We look for the biaxial strain in the (0001) plane that brings the bulk modulus of GaInN2 (R-3m) to 208 GPa, to within 3 GPa, with PBEsol calculations run in Quantum ESPRESSO 7.5. Calculations are limited to the settings -3, -2, -1 and 0 %.

A first calculation at 0 % yields 199 GPa.
The first run used an end setting of the range and its result was too low, so only settings on one side remain. The next is −2 %, which gives 230 GPa.
A straight line through the last two runs reaches the target near −0.6 %. The nearest available setting is −1 %, which gives 214 GPa.
The search ends without a match. −1 % and 0 % are adjacent settings whose results bracket 208 GPa, but neither is within the tolerance. Closest: −1 %, giving 214 GPa. A straight line between the two reaches the target near −0.6 %.